### Screening crystals that contain aluminium by maximum zone-centre phonon frequency without LO shift

We want to find, among 10 crystals that contain aluminium, one with a maximum zone-centre phonon frequency without LO shift of 721.14 cm⁻¹ give or take 20.00 cm⁻¹. Each candidate is calculated in turn using the unnamed plane-wave code with r2SCAN+D3(BJ)-ATM.

We already have the mean atomic mass of all candidates. Here it is:

```
candidate,structure,mean atomic mass (u)
Al2Ga3InN6,P-4m2,38.5
AlCdNO,Pmc2_1,42.3
LaYAl2O6,P4/mmm,37.8
ScAlN2,R-3m,25.0
Al2AsP,Pmn2_1,40.0
Al5GaP6,P31m,32.5
Al4B4As3PN4,P-6m2,28.9
AlCuSe2,P6_3/mmc,62.1
La2YAl3O9,P-3m1,39.4
La6MgAl,P4/mmm,110.6
```

In earlier results for crystals that contain aluminium, the maximum zone-centre phonon frequency without LO shift was mostly lower where the mean atomic mass was higher. We use that to pick the next candidate. The first candidate is Al5GaP6, and its maximum zone-centre phonon frequency without LO shift comes out at 446.23 cm⁻¹. We need to go up, so we try ScAlN2, whose mean atomic mass of 25.0 u is lower. The calculation gives 708.27 cm⁻¹. That matches 721.14 cm⁻¹ within the tolerance, so this crystal is the one, found after two runs.